## Selecting among crystals of three elements by volume per atom

Among 14 crystals of three elements, we seek one whose volume per atom is 24.9 Å³ within 0.7 Å³, calculating candidates one by one with PBE in VASP. The search can draw on the mean atomic mass, which is known for every candidate:

| candidate | structure | mean atomic mass (u) |
|---|---|---|
| Zn2CdSe3 | R-3m | 80.0 |
| FePb2O4 | I4/mmm | 76.3 |
| MgZn4Te | F-43m | 68.9 |
| ZrPbO4 | P6/mmm | 60.4 |
| Ca5SnN | P3m1 | 47.6 |
| YAl3F7 | P-6m2 | 27.5 |
| AlGa2Sb3 | P6/mmm | 88.6 |
| BeCd2S3 | P-4m2 | 55.0 |
| Mg3CdS2 | P-3m1 | 41.6 |
| ZnTe3O | P4mm | 92.8 |
| Y3NbN4 | P6mm | 52.0 |
| As2CO3 | P-4m2 | 35.0 |
| Al3BN2 | P3m1 | 20.0 |
| Na6H5F | P4/mmm | 13.5 |

Earlier results show a trend among crystals of three elements: the mean atomic mass and the volume per atom mostly rise together, so a higher mean atomic mass points to a larger volume per atom. The candidates are chosen accordingly.

The first candidate is ZrPbO4, with a volume per atom of 12.1 Å³. Since the result falls short of the target, the next choice is ZnTe3O, whose mean atomic mass of 92.8 u is higher. It yields 28.7 Å³. Joining the last two points by a straight line gives about 85.4 u as the mean atomic mass for the target. Among those left, AlGa2Sb3 at 88.6 u is nearest, with a result of 28.1 Å³. This is too high, so a crystal with a lower mean atomic mass is next: FePb2O4, with 76.3 u. It gives 15.9 Å³. Following a straight line through the two latest results, the target lies at a mean atomic mass near 85.4 u, so Zn2CdSe3 (80.0 u), the nearest remaining candidate, is tried and gives 25.4 Å³. This crystal is the one sought, which ends the search after five runs.